The search covers 11 crystals of space group P31m, looking for a formation energy of -0.3677 eV/atom within 0.0500 eV/atom, and each candidate is calculated individually with r2SCAN+D3(BJ)-ATM in the unnamed code. The table below lists the volume per atom for each candidate, taken from earlier calculations.

```
candidate      volume per atom (Å³)
Zr2TiZn3N6                    11.68
MgZn2Cd3O6                    13.83
Sc3Al3Ga5BN12                 11.25
MgZn3Cd2O6                    13.07
GaIn5N6                       14.70
GeSn2Se3S3                    23.85
Ge2SnSe3S3                    22.73
Sc3Al3In5BN12                 12.86
ScIn5N6                       15.28
AlIn5N6                       14.48
In5BN6                        13.36
```

In earlier results for crystals of space group P31m, those with a larger volume per atom have mostly had a higher formation energy as well, and this guides the choice here.

Sc3Al3Ga5BN12 was calculated first and gives a formation energy of -1.1436 eV/atom. That is too low, so the next candidate should have a volume per atom that is larger: GaIn5N6, with 14.70 Å³. It gives -0.2126 eV/atom. A linear estimate from the last two results points to a volume per atom of roughly 14.13 Å³. The nearest remaining crystal is MgZn2Cd3O6 (13.83 Å³), and its result is -1.5697 eV/atom. Drawing a straight line through the two most recent results suggests a volume per atom near 14.60 Å³, so the next candidate is AlIn5N6, with 14.48 Å³, which yields -0.3716 eV/atom. So AlIn5N6 is the answer, giving -0.3716 eV/atom, and the search needed four runs.